For Na2ScBiSb (P4/nmm), the pressure is sought that gives a change in volume per atom of -2.0 %, with a tolerance of 0.3 %. All runs use PBEsol in GPAW 26.7.0. Calculations can be carried out at the following settings only: 0.5, 1, 1.5 and 2 GPa.

An initial run at 2 GPa returns -7.3 %. Since the result at the extreme setting was already too low, the search continues on the one remaining side with 1.5 GPa, which gives -5.7 %.

A straight line through the last two runs reaches the target at about 0.34 GPa. The nearest available setting is 0.5 GPa, which gives -2.0 %. The value is within the tolerance, which ends the search after three runs.